Among 11 crystals of space group P31m that contain sulfur, we looked for a Young's modulus of 39 GPa to within 1 GPa, calculating one candidate at a time with PET-OMat-S in UPET.

Each candidate's mean nearest-neighbour distance had been calculated earlier. These values are given below.

| candidate | mean nearest-neighbour distance (Å) |
|---|---|
| Cd6TeSe2S3 | 2.6179 |
| Cd6Te3Se2S | 2.6872 |
| Cd12Te2SeS9 | 2.5963 |
| Zn3Cd3TeSe3S2 | 2.4946 |
| MgCd5SeS5 | 2.5401 |
| Cd6Te3SeS2 | 2.6669 |
| Zn6Se5S | 2.4341 |
| Hg3SeS2 | 2.6156 |
| Zn3Si2GeC3S3 | 2.0592 |
| Cd6Te2SeS3 | 2.6334 |
| Zn3Hg3TeSe3S2 | 2.5030 |

Among crystals of space group P31m that contain sulfur, a larger mean nearest-neighbour distance had mostly gone with a lower Young's modulus in earlier results, and we chose candidates accordingly. For Zn3Cd3TeSe3S2, the first candidate, the result was 52 GPa. This was too high, so a crystal with a larger mean nearest-neighbour distance came next: MgCd5SeS5, whose mean nearest-neighbour distance is 2.5401 Å. It gave 47 GPa. A linear estimate gave about 2.6129 Å for the mean nearest-neighbour distance. The closest candidate left was Hg3SeS2, with 2.6156 Å, and it came out at 41 GPa. A straight line through the last two results put the target at a mean nearest-neighbour distance of about 2.6408 Å. The nearest remaining candidate was Cd6Te2SeS3 (2.6334 Å), which gave 39 GPa. That matched the target of 39 GPa, and no further crystals were checked.